Crystals with the zinc-blende structure: locating a target band gap

Which of 11 crystals with the zinc-blende structure has a band gap of 1.61 eV, within 0.20 eV? Candidates are calculated one after another with r2SCAN+rVV10 in VASP. From earlier calculations, the volume per atom of every candidate is already known:

| candidate | volume per atom (Å³) |
|---|---|
| GaP | 20.1 |
| NaI | 43.3 |
| ZnSe | 22.5 |
| AlN | 10.4 |
| HgTe | 36.1 |
| BN | 5.9 |
| CdTe | 34.8 |
| AlAs | 22.7 |
| InP | 25.5 |
| InAs | 28.2 |
| ZnS | 19.4 |

Earlier results for crystals with the zinc-blende structure show that those with a larger volume per atom mostly have a smaller band gap. This guides the choice among the candidates.

Starting with ZnS gives 2.72 eV. With the result too high, InP is chosen for its larger volume per atom of 25.5 Å³. It returns 1.07 eV. A straight line through the last two results puts the target at a volume per atom of about 23.5 Å³. Of the remaining candidates, AlAs comes nearest (22.7 Å³) and gives 1.74 eV. The search ends here, since this crystal meets the target of 1.61 eV.